LuYNi4Si4 (C2/m): setting the volume per atom by biaxial strain in the (001) plane

Target: a volume per atom of 15.007 Å³ for LuYNi4Si4 (C2/m), within 0.030 Å³. The setting varied is biaxial strain in the (001) plane, and each run uses PBE in CP2K 2026.2. No settings other than -1.5, -0.75, 0, +0.75 and +1.5 % are available for calculation.

The first run, at 0 %, gives 14.847 Å³.

Because stretching a crystal usually gives it more volume, a value that is too low points towards +0.75 %. That setting yields 14.995 Å³. That meets the target of 15.007 Å³ within the tolerance, and the search stops after two runs.